The question here is at which share of Ga replaced by Al the formation energy of Ga2BiSb (I-42d) reaches -0.0543 eV/atom, within 0.0010 eV/atom, and calculations with PBE in VASP are used to answer it. The search is confined to the settings 0, 25, 50, 75 and 100 %, since these are the only ones at which a run can be made.

We begin at 0 %, where the calculation gives -0.0736 eV/atom. Since the first run used a boundary setting and fell short of the target, there was no choice about the direction in which to proceed. The following run, with 50 %, gave -0.0585 eV/atom.

A straight line through the last two runs reaches the target at about 64 %. The nearest available setting is 75 %, which gives -0.0536 eV/atom. The value is within the tolerance, so the search stops at this point.